Among 13 crystals of three elements, we look for one whose minimum direct gap equals 3.54 eV to within 0.10 eV. The minimum direct gap is calculated with r2SCAN+rVV10 in VASP, one candidate after another.

Before starting, we list the formation energy of each candidate, which is known from earlier calculations.

```
candidate,formation energy (eV/atom)
WTeSe (P6_3mc),-0.315
LiAgCl2 (R-3m),-1.364
W2TeSe3 (P3m1),-0.451
Al2SbP (P-4m2),-0.399
LiHF2 (R-3m),-2.505
GaBN2 (Pmm2),-0.592
VCoSi (half-Heusler),-0.546
LiInSe2 (R-3m),-0.991
ScB2N3 (Cmcm),-1.077
MoTeS (P6_3mc),-0.623
Sb2Te2Se (R-3m),-0.200
Ga2HgTe4 (I-4),-0.344
MoTe4Br (P-1),-0.334
```

Our choice is guided by earlier results for crystals of three elements, in which a higher formation energy mostly went along with a smaller minimum direct gap. The search opens with LiInSe2, whose calculated minimum direct gap is 1.49 eV. Since the value is too low, the search turns to a lower formation energy, choosing LiAgCl2 (−1.364 eV/atom). It gives 3.54 eV. With this result inside the tolerance, we have found the crystal we were looking for.